This study addressed the share of In replaced by Al required for a density of 5.55 g/cm³ in InAs (zinc blende), within 0.09 g/cm³. The density was calculated with PET-OMAD-S using UPET. Only the settings 0, 25, 50, 75 and 100 % were available for the calculations.

The starting point was 75 %, with a result of 4.27 g/cm³. As the value lay below the target and its dependence on the setting was not yet known, a second point at 50 % was calculated. It gave 4.76 g/cm³. Drawing a straight line through the last two points gave an estimate of about 10 %. The nearest available setting was 0 %, which gave 5.57 g/cm³. The result was accordingly accepted as matching the target of 5.55 g/cm³, and the search was stopped.